## Finding the share of Ru replaced by Co that gives TiNbRu2 (P4/mmm) a chosen lattice parameter a

At which share of Ru replaced by Co does the lattice parameter a of TiNbRu2 (P4/mmm) reach 4.32 Å, within 0.01 Å? This section answers the question with PBEsol calculations in VASP. Keep in mind that the settings are fixed in advance. Only 0, 25, 50, 75 and 100 % can be used.

The first run, at 75 %, gives 4.28 Å. We are below the target, but one run cannot tell us the direction. A second run at 25 % gives 4.35 Å. Following a straight line through the last two points, the target should lie near 46 %. So the next run is at 50 %, the closest setting, and gives 4.32 Å. Since this is close enough to 4.32 Å, the search is complete.